## Search over pressure for a target lattice parameter c of Ga4Sn3Pb (I-42m)

To find out which pressure brought the lattice parameter c of Ga4Sn3Pb (I-42m) to 6.205 Å (within 0.004 Å), I did a series of calculations in MACE with MACE-MPA-0. Only the settings 0, 0.5, 1 and 1.5 GPa were available for runs, so I could not check anything in between.

The first run, at 0 GPa, gave 6.291 Å.

Since pressure usually shortens the lattice parameters and the current value was too high, the next run went to 0.5 GPa. That run gave 6.261 Å.

The last two runs, joined by a straight line, pointed to about 1.43 GPa. The closest setting I could use was 1.5 GPa, and it gave 6.205 Å.

The result was within the tolerance, which ended the search after three runs.